The goal is a crystal with a density of 8.58 g/cm³. A deviation of up to 0.40 g/cm³ is accepted. There are 14 crystals that contain tungsten to choose from. We calculate them one by one with PBE in VASP 6.6.1. The mean atomic mass of each candidate is already known. The table lists it.

```
candidate,structure,mean atomic mass (u)
WTe2,Pmn2_1,146.3
WSe2,CdI2 type,113.9
W3Si,Fm-3m,144.9
Mg6TiW,Amm2,47.2
Zr4W,Pm-3m,109.7
Sc3W,Cu3Au type,79.7
InWTe3,R32,136.3
Cd4W,Im-3m,126.7
YW,P4/mmm,136.4
WSi4B,F-43m,51.2
Hf2W2TeS,P-3m1,147.4
NaWF3,P6/mmm,52.8
ZnW2,cubic Laves,144.4
TiTaAlWC4,P1,61.0
```

Among crystals that contain tungsten, earlier results link a higher mean atomic mass to a higher density in most cases. This guides the search.

The search begins with Hf2W2TeS, which gives a density of 12.51 g/cm³. The result is too high. We turn to a lower mean atomic mass and choose Zr4W (109.7 u). It yields 7.28 g/cm³. The last two results define a straight line. It meets the target at a mean atomic mass of about 119.1 u. WSe2, at 113.9 u, is nearest among those left. It yields 8.06 g/cm³. The result is too low. We turn to a higher mean atomic mass and choose InWTe3 (136.3 u). It yields 7.43 g/cm³. The result for InWTe3 moved away from the target. This goes against the rule of thumb. So the mean atomic mass is not all that counts. The search goes on. Since the result is too low, WTe2 comes next. Its mean atomic mass of 146.3 u is higher. The calculation gives 8.54 g/cm³. The crystal matches the target within the tolerance. The search ends.